Finding the strain along [0001] under uniaxial stress for a target band gap in Al5GaN6 (P31m)

This search concerns Al5GaN6 (P31m) and its band gap. The target is 3.658 eV, with a tolerance of 0.006 eV. The setting to vary is the strain along [0001] under uniaxial stress, and the runs use PBEsol in Quantum ESPRESSO. We can run calculations at the following settings only: -4.5, -3, -1.5 and 0 %.

A first calculation at 0 % yields 3.684 eV. With the starting setting at the edge of what is available and its result above the target, the search can only proceed in one direction. It moves to -1.5 %, where the calculation returns 3.662 eV. This value is close enough to 3.658 eV. The search ends after two runs.